This section determines the pressure that brings the lattice parameter b of ZrHf3O8 (Cmmm) to 10.1203 Å, to within 0.0050 Å, using MACE-MPA-0 as implemented in MACE 0.3.16. Calculations are available only at the settings 0, 2.5, 5 and 7.5 GPa.

The search begins at 2.5 GPa, where the result is 10.1554 Å. It is established that pressure usually shortens the lattice parameters. Since the value so far is too high, the search moved to 7.5 GPa, where the calculation gave 10.0925 Å.

The last two results, joined by a straight line, point to about 5.3 GPa. Since the nearest available setting is 5 GPa, the next run is made there. It gives 10.1232 Å. This meets the target of 10.1203 Å within the tolerance, and the search concludes after three runs.